The question is at which strain along [001] under uniaxial stress the volume per atom of NaSr2SiI (P4mm) reaches 40.90 Å³, within 0.07 Å³. Calculations with PBEsol in SIESTA answer it. Runs are available only at the following settings: -2, -1, 0, +1 and +2 %.

Run one is at 0 %. It gives 41.25 Å³.
The value so far is too high. It is known that stretching a crystal usually gives it more volume. The next setting is chosen on the side this points to. That setting is −1 %. It gives 40.88 Å³.
This value counts as a match for the target of 40.90 Å³. The search ends here.